Screening crystals of two elements by density

Calculations in the unnamed code with PBEsol give the density of one candidate at a time. The search covers 10 crystals of two elements. The target is 9.4 g/cm³, within 0.5 g/cm³.

We already have the mean atomic mass for all candidates:

```
candidate,structure,mean atomic mass (u)
NiSe,rock salt,68.83
In2Te3,Cm,122.49
Ta3C2,R-3m,113.37
TiAl3,P4/mmm,32.20
GdPt3,Cu3Au type,185.62
CuAu2,I4/mcm,152.50
Pd2Si,P-62m,80.31
LaSn3,Cu3Au type,123.76
Zr2Rh,I4/mcm,95.12
Sc2Ge,P6_3/mmc,54.18
```

For crystals of two elements, earlier results help. When the mean atomic mass is higher, the density is mostly higher as well. The choice follows this trend. First up: Ta3C2, with a density of 15.0 g/cm³. The value is above the target. Next is NiSe, with a lower mean atomic mass of 68.83 u. It gives 7.8 g/cm³. By a straight line through the last two points, the target needs a mean atomic mass near 78.73 u. Pd2Si is closest, at 80.31 u, and gives 9.6 g/cm³. The result matches 9.4 g/cm³ within the tolerance. The search among the crystals stops here.